# Matching a wanted electron affinity among single layers

Goal: find which of 10 single layers has an electron affinity of 5.196 eV, within 0.060 eV. Candidates are calculated one at a time with r2SCAN+rVV10 in VASP. The structures used here had been relaxed with r2SCAN. The band gap of each candidate is known from earlier calculations:

```
candidate      band gap (eV)
Nb2WSe6                 0.20
HfPtS4                  1.15
Zr2TeSe2S               0.38
CdI2                    3.16
Zr3HfTe2Se4S2           0.38
W2Te3S                  1.16
GeAsSe                  2.22
Zr2Se3S                 1.01
PtSnS4                  1.46
Zr3Te2Se3S              0.31
```

For single layers, earlier results link a larger band gap mostly to a smaller electron affinity. The next candidate is chosen accordingly. CdI2 comes first and gives 3.463 eV. Too low. We move to a smaller band gap and take Zr2Se3S (1.01 eV), which gives 5.169 eV. This is the crystal that was looked for, and the search ends.